# Search over pressure for a chosen shortest interatomic distance of BaTiO3 (P4mm)

The question is at which pressure the shortest interatomic distance of BaTiO3 (P4mm) reaches 1.841 Å, within 0.004 Å. This is answered by calculations with PBE in the unnamed code. The available settings are limited to -1, 0, 0.3, 0.7, 1.5, 5 and 10 GPa.

At 0 GPa, a value of 1.811 Å is obtained. This is too low, and from one run the direction to go is not known, so a second run is made at 1.5 GPa. It gives 1.821 Å.

The linear estimate based on the last two points is about 4.50 GPa. Since 5 GPa is the nearest setting that can be used, it was run next and yields 1.843 Å. The target of 1.841 Å is thus met within tolerance, and the search stops here.